The task is to pick from 11 crystals of space group P4/mmm the one whose formation energy is -2.376 eV/atom, to within 0.080 eV/atom. Each candidate in turn is calculated with LDA, using GPAW 26.7.0. The mean nearest-neighbour distance of every candidate is known from earlier calculations. The table lists them.

| candidate | mean nearest-neighbour distance (Å) |
|---|---|
| ZrTaCN | 2.23 |
| Al4Ni2AgIr | 2.54 |
| La2ScFeO6 | 2.06 |
| ScInN2 | 2.25 |
| SrNbSeO2 | 2.29 |
| TiTaCN | 2.14 |
| HfTaCN | 2.22 |
| MgZnO2 | 2.09 |
| Sn2Pb2TeSe2S | 2.93 |
| Ga2NiRu | 2.52 |
| Al4Ni2AgRh | 2.54 |

For crystals of space group P4/mmm, earlier results show that a larger mean nearest-neighbour distance mostly goes with a higher formation energy. This guides the choice.

We start with ScInN2, which gives -1.087 eV/atom. We need to come down, so we choose La2ScFeO6, whose mean nearest-neighbour distance is smaller, at 2.06 Å. This gives -3.211 eV/atom. The last two results, joined by a straight line, point to a mean nearest-neighbour distance of about 2.13 Å. Nearest among the remaining crystals is TiTaCN, with 2.14 Å. Its result is -1.372 eV/atom. Assuming a straight line through the last two results, the target lies at a mean nearest-neighbour distance of about 2.10 Å. We pick MgZnO2, whose mean nearest-neighbour distance of 2.09 Å is closest, and get -2.332 eV/atom. So this crystal is the one. The search took four runs.